## The density of states near the Fermi level of crystals that contain lanthanum: a search for a target value

Calculations with BLYP in SIESTA are used to search 8 crystals that contain lanthanum. The target is a density of states near the Fermi level of 0.6 states/eV per atom, with a tolerance of 0.1 states/eV per atom. One candidate is calculated at a time. The structures used here come from an earlier relaxation with PBE. We already know the mean atomic mass of all candidates. It is listed below.

```
candidate,mean atomic mass (u)
La2Sb (I4/mmm),133.19
CaLaRu2O6 (Fm-3m),47.71
LaTiFe4Si4 (C2/m),52.25
CaLaTi2O6 (Fm-3m),37.07
KLaRu2Se6 (P4/mmm),85.40
KLaNb2Se6 (P4/mmm),83.76
CaLaTa2O6 (Fm-3m),63.69
BaLaSn2O6 (R32),60.97
```

For crystals that contain lanthanum, earlier results indicate that the mean atomic mass and the density of states near the Fermi level tend to rise together. This informs which candidate to try.

The first candidate is KLaRu2Se6. Its density of states near the Fermi level comes out as 1.1 states/eV per atom. Too high. We move to a lower mean atomic mass and select LaTiFe4Si4, with 52.25 u. There the value is 0.9 states/eV per atom. This is too high. The next candidate should have a lower mean atomic mass. We take CaLaTi2O6, with a mean atomic mass of 37.07 u. It gives 0.3 states/eV per atom. A straight line through the last two results puts the target at a mean atomic mass of about 44.66 u. Of the remaining candidates, CaLaRu2O6 comes nearest, at 47.71 u. It gives 0.6 states/eV per atom. This crystal meets the requirement, and the search ends.